The aim is to find the biaxial strain in the (0001) plane at which HfSiO4 (R-3m) has a mean nearest-neighbour distance of 1.7071 Å, to within 0.0005 Å. The runs use PBE in VASP. The settings available for the runs are -1.5, -0.75, 0, +0.75 and +1.5 %, and no others.

Run one is at -0.75 %. It gives 1.7031 Å. The current value is too low. From physics, stretching a crystal usually moves its atoms apart. That points us to +0.75 %, and the run gives 1.7086 Å.

A straight line through the last two runs reaches the target at about +0.34 %. The nearest available setting is 0 %, which gives 1.7062 Å. We end the search without a match. The neighbouring settings 0 % and +0.75 % bracket the target of 1.7071 Å, yet both miss the tolerance. 0 % comes closest, giving 1.7062 Å, and a linear estimate puts the target at about +0.28 %.